## The biaxial strain in the (001) plane that gives HfO2 (rutile) a chosen mean nearest-neighbour distance

This entry records a search for the biaxial strain in the (001) plane at which HfO2 (rutile) attains a mean nearest-neighbour distance of 2.0769 Å to within 0.0006 Å, using LDA in GPAW 26.7.0. Calculations for this entry are available only at 0, +1.2, +2.4 and +3.6 %.

The first run, at 0 %, gives 2.0648 Å. So far the result is too low. It is known that stretching a crystal usually moves its atoms apart, so +2.4 % is the natural next step, and it gives 2.0747 Å. That moved toward the target without reaching it. Going further, to +3.6 %, gives 2.0772 Å. This meets the target of 2.0769 Å within the tolerance, and the search is complete.